**Searching crystals that contain tantalum for a given formation energy**

Among 10 crystals that contain tantalum, which one has a formation energy of 0.171 eV/atom, within 0.040 eV/atom? I find out with rev-vdW-DF2 calculations in CP2K, one crystal at a time. The mean atomic mass is known for all candidates. The table below shows it.

```
candidate    structure  mean atomic mass (u)
TaGaSe4           P2/m                    94
TaWTe4           P-6m2                   146
YTaSe4           P-6m2                    98
TaSeS            P-6m2                    97
TaMoN           P4/nmm                    97
TiTa              R-3m                   114
TaNbN2           P-6m2                    75
TaV4Si3         I4/mcm                    59
Li2TaNbS6       Pmc2_1                    48
Hf2TaSi2Ge4       C222                    98
```

For crystals that contain tantalum, a higher mean atomic mass has mostly gone with a higher formation energy in earlier results, and this guides my choice.

For Li2TaNbS6, the first candidate, I get a formation energy of -1.211 eV/atom.

The result is below the target. I therefore choose TiTa, with a higher mean atomic mass of 114 u, and get 0.150 eV/atom.

With this result I have found the crystal I was looking for.